**Selection of a crystal with a given band gap from crystals of space group Pc**

The question is which of 13 crystals of space group Pc has a band gap of 4.012 eV, within 0.200 eV. The band gap is calculated for one candidate at a time with r2SCAN in VASP 6.6.1. The crystal structures had been relaxed with PBEsol before these calculations.

The table below gives the known mean atomic mass of every candidate.

| candidate | mean atomic mass (u) |
|---|---|
| Li2AlGaO4 | 21.82 |
| ScTaO4 | 48.32 |
| Li2BeSiO4 | 14.37 |
| AlGaCu2O4 | 35.97 |
| BaHg2Si2S7 | 68.26 |
| Pd2TeS3 | 72.77 |
| HfWO4 | 71.05 |
| Na2BeSiO4 | 18.38 |
| Zn2SiGeN4 | 35.94 |
| ScNbO4 | 33.64 |
| Ta2AsP | 116.95 |
| VWO4 | 49.80 |
| Pd2SeS3 | 64.67 |

The candidates were chosen with the help of a trend seen in earlier results for crystals of space group Pc: where the mean atomic mass is higher, the band gap is mostly smaller.

The first candidate is Na2BeSiO4, for which 5.302 eV is obtained.

With the result above the target, ScNbO4 is calculated next, as its mean atomic mass of 33.64 u is higher. This yields 3.088 eV.

Fitting a straight line to the last two results gives a mean atomic mass of about 27.27 u. So Li2AlGaO4 is next, at 21.82 u. Its result is 4.758 eV.

Search outcome: no match. According to the guiding rule and the values computed so far, the wanted crystal should have a mean atomic mass in the range 21.82 u to 33.64 u. No candidate left untested falls within this range. The closest value, 4.758 eV, was given by Li2AlGaO4.